The task is to find the biaxial strain in the (111) plane that brings the minimum optical phonon frequency of AlCuRu (half-Heusler) to 211.94 cm⁻¹ within 0.60 cm⁻¹. I use PBE in Quantum ESPRESSO for each run. Only the following settings can be computed: -3, -1.5, 0, +1.5 and +3 %.

Starting at 0 %, I get 208.77 cm⁻¹. Since the result is too low and a single run shows no direction, I add a run at +1.5 %. It yields 205.91 cm⁻¹.

From the last two points, a straight line gives roughly -1.7 %. The closest setting I can use is -1.5 %, and it gives 211.63 cm⁻¹. This satisfies the tolerance, so no further run is needed.

I collect all of these runs in the following table, in the order in which I made them.

```
strain (%),min. optical phonon at Γ (cm⁻¹)
0,208.77
1.5,205.91
-1.5,211.63
```